This protocol describes a search for the pressure at which the lattice parameter a of NaTaO3 (cubic perovskite) equals 3.829 Å within 0.004 Å. All runs use LDA in GPAW. The runs can only be carried out at the following settings: 0, 4, 8 and 16 GPa.

The starting point is 0 GPa, with a result of 3.909 Å. Known from physics: pressure usually shortens the lattice parameters. With the current value too high, the search moves to 8 GPa and obtains 3.865 Å. A straight line through the last two runs reaches the target at about 14.5 GPa. The nearest available setting is 16 GPa, which gives 3.827 Å. That is close enough to the target, and no further run is needed.